Tuning the mean nearest-neighbour distance of Al8Cu3Ru (C222) by biaxial strain in the (010) plane

The target is a mean nearest-neighbour distance of 2.539 Å for Al8Cu3Ru (C222), within 0.001 Å. We calculate with PET-MAD-S 1.6 in UPET to locate the biaxial strain in the (010) plane that gives it. Runs are available at -1, 0, +1 and +2 % and at no other setting.

A first calculation at 0 % gives 2.529 Å. With the value too low, the study turns to the side that the physics favours, because stretching a crystal usually moves its atoms apart. It runs +2 % and obtains 2.539 Å. With this the search reaches 2.539 Å within the tolerance and stops.